### Finding the biaxial strain in the (0001) plane that gives AlGaO3 (R3m) the wanted volume per atom

We want the biaxial strain in the (0001) plane at which AlGaO3 (R3m) has a volume per atom of 10.34 Å³, within 0.01 Å³. The calculations for this are done with rev-vdW-DF2 in Quantum ESPRESSO 7.5. One practical point before we go on: calculations can be done only at 0, +0.5, +1 and +1.5 %.

The calculation at +0.5 % comes first and gives 10.31 Å³. Since the value is too low and we do not yet know which way to go, we add a run at +1.5 %, which gives 10.08 Å³. We went the wrong way with the last step, so we switch to the other side and run at 0 %. This gives 10.35 Å³. That is close enough to the target of 10.34 Å³, so the search stops here after three runs.